Goal: find the pressure at which AlRh (CsCl type) has a density of 8.686 g/cm³, within 0.030 g/cm³. We use r2SCAN calculations in VASP 6.6.1. Values are available at 0, 5, 10 and 15 GPa. Other settings have no entries.

Run 1 is at 0 GPa. The result is 8.169 g/cm³. Because pressure raises the density, a value that is too low calls for a move to 5 GPa. The run with 5 GPa gives 8.351 g/cm³. Drawing a straight line through the last two results puts the target near 14.2 GPa. The closest setting we can use is 15 GPa. The result is 8.680 g/cm³. The target is met within the tolerance. The search ends after three runs.